The task is to find, among 10 crystals of space group Imm2, one with an effective electron mass of 0.404 mₑ, within 0.040 mₑ. Candidates are calculated one after another with PBEsol in VASP. The structures were not relaxed with the method used for these calculations. They come from an earlier relaxation with PBE.

From earlier calculations we already know the band gap of every candidate, as the following table shows.

```json
[
  {"candidate": "BeCd2Se2S", "band gap (eV)": 0.98},
  {"candidate": "BaHfAl2O6", "band gap (eV)": 3.77},
  {"candidate": "Li3GeC2", "band gap (eV)": 0.94},
  {"candidate": "SrHfAl2O6", "band gap (eV)": 3.95},
  {"candidate": "HfAl2PbO6", "band gap (eV)": 2.93},
  {"candidate": "ZrTi2GeO8", "band gap (eV)": 1.40},
  {"candidate": "Li3SiC2", "band gap (eV)": 1.06},
  {"candidate": "Cd3TeSeS", "band gap (eV)": 0.32},
  {"candidate": "Li4Ag4S3O", "band gap (eV)": 1.27},
  {"candidate": "Li4Ag4SO3", "band gap (eV)": 1.08}
]
```

Earlier results for crystals of space group Imm2 show that those with a larger band gap mostly have a larger effective electron mass, and we use this to guide the choice.

Starting with Cd3TeSeS, we obtain 0.045 mₑ. The result is too low. Going to a larger band gap leads us to Li4Ag4S3O (band gap 1.27 eV), with a result of 0.381 mₑ. With this result inside the tolerance, the search stops here, after two runs.